This search looks for the biaxial strain in the (001) plane at which the mean nearest-neighbour distance of ZrTi6N7 (C2/m) comes to 2.114 Å, to within 0.002 Å. r2SCAN calculations, run in VASP. We can compute at -1.6, -0.8, 0, +0.8 and +1.6 %, and at no setting in between.

The starting run, at 0 %, yields 2.103 Å. Current result: too low. Because stretching a crystal usually moves its atoms apart, +1.6 % is the setting to try next. The run gives 2.120 Å. The last two runs put the target at about +1.04 % on a straight line. The closest setting, +0.8 %, gives 2.113 Å. That meets the target of 2.114 Å within tolerance. Search closed after three runs.